The task is to find the biaxial strain in the (0001) plane at which AlAg (WC type) has a mean nearest-neighbour distance of 2.736 Å, to within 0.001 Å. Calculations with LDA, performed in Quantum ESPRESSO, provide the answer. Each run must use one of the following settings: -1.6, -0.8, 0, +0.8 and +1.6 %.

The run at 0 % serves as a starting point and gives 2.733 Å. The result falls short of the target. With only one run, the direction is not yet known, so +1.6 % is tried next, giving 2.723 Å. The last two runs suggest, by a linear estimate, a setting of about -0.48 %. The closest one available is -0.8 %, and it yields 2.736 Å. Since this is within the tolerance, the search is complete.